### Which pressure gives the target minimum direct gap in Cd2GeSnO6 (R3)

Runs in VASP with PBE are used to find the pressure at which the minimum direct gap of Cd2GeSnO6 (R3) comes to 0.672 eV, to within 0.040 eV. No setting other than 0, 4, 8, 12 and 16 GPa can be run.

First run at 0 GPa: the result is 0.595 eV.

The first run used the setting at one end of the range, and its value was too low. Only settings on one side remain, so 4 GPa is next. It gives 0.795 eV. Closest result: 0 GPa, at 0.595 eV. It is still outside the tolerance. The target of 0.672 eV falls between the results for the neighbouring settings 0 GPa and 4 GPa, and a straight line between them reaches it at about 1.5 GPa. No setting fits.